Tuning the effective hole mass of WMoS4 (Cm) by biaxial strain in the (100) plane

At which biaxial strain in the (100) plane does WMoS4 (Cm) reach an effective hole mass of 0.74 mₑ, within 0.01 mₑ? We answer this with r2SCAN+D3(BJ) calculations in VASP 6.6.1. Any run has to use one of -3.6, -2.4, -1.2 and 0 %.

First, at 0 %: 0.68 mₑ. Starting from an extreme setting left just one direction open once the first value proved too low. Next in line is −2.4 %, which yields 0.81 mₑ.

From a straight line through the two latest results, the target should lie near −1.1 %. The closest setting, −1.2 %, gives 0.74 mₑ. The target of 0.74 mₑ is thus met within the tolerance after three runs.